## Tuning the volume per atom of Si7Ge3C4 (R3m) through the pressure

To find the pressure at which Si7Ge3C4 (R3m) attains a volume per atom of 13.411 Å³, within 0.009 Å³, we performed a series of LDA calculations with CP2K. Since runs are possible only at 0, 0.5, 1 and 1.5 GPa, the answer is restricted to these values.

The first calculation, at 0.5 GPa, gives 13.523 Å³. It is known that pressure lowers the volume per atom. As the current result was too high, this pointed to 1 GPa as the next setting, and the run there gave 13.465 Å³. The straight line defined by the last two results crosses the target at approximately 1.47 GPa, so the next run was made at 1.5 GPa, the nearest available setting. It yields 13.407 Å³. This value lies within the tolerance, so the search was complete after three runs.

A complete record of the runs discussed above is given in the table that follows, in the order of their execution.

| pressure (GPa) | volume per atom (Å³) |
|---|---|
| 0.5 | 13.523 |
| 1 | 13.465 |
| 1.5 | 13.407 |